**Picking out one of the crystals that contain gallium with a given formation energy**

Which of these 9 crystals that contain gallium has a formation energy of -0.393 eV/atom, give or take 0.009 eV/atom? We go through them one by one, computing the formation energy with PBE in VASP.

Each candidate's mean nearest-neighbour distance is already known from earlier calculations, and the table below lists them:

| candidate | mean nearest-neighbour distance (Å) |
|---|---|
| Ga3AlN4 (C2/m) | 2.0899 |
| MgGa2P2 (P6_3/mmc) | 2.4919 |
| Al3GaIn4As2P6 (Pm) | 2.4609 |
| AlGa2Sb3 (P3m1) | 2.6915 |
| Ga6SbPTe4 (C2/m) | 2.7729 |
| Ga2In3As4P (Imm2) | 2.5663 |
| Al5GaSb5P (Pm) | 2.5896 |
| AlGaAsN (Pm) | 2.1066 |
| GaCuO2 (Pna2_1) | 1.9002 |

We lean on earlier results for crystals that contain gallium here, which show that those with a larger mean nearest-neighbour distance mostly also have a higher formation energy.

The first candidate is GaCuO2, with a formation energy of -1.180 eV/atom. The value is too low. The next choice is therefore AlGa2Sb3, which has a larger mean nearest-neighbour distance of 2.6915 Å, and its result is -0.161 eV/atom. Following a straight line through the last two results lands at a mean nearest-neighbour distance near 2.5113 Å. MgGa2P2, at 2.4919 Å, is the nearest remaining match, and it gives -0.393 eV/atom. So this is the crystal we were looking for.